We look for the biaxial strain in the (010) plane at which TiTa (Cmmm) has an in-plane stress of 1.01 GPa. A deviation of up to 0.20 GPa is accepted. Each run is a PBE calculation with the unnamed code. Runs can be done at -1, -0.5, +0.5 and +1 % and nowhere else. Any answer has to come from one of these settings.

Starting point: +1 %. This gives 1.79 GPa.

The search stands at a value that is too high. It is known that more stretching needs more tensile stress. Following that, the next setting is -0.5 %. It gives -0.97 GPa.

From a linear estimate, the target lies at about +0.58 %. We pick +0.5 %, the nearest available setting, and get 0.93 GPa.

That is within the tolerance of the target. The search ends here.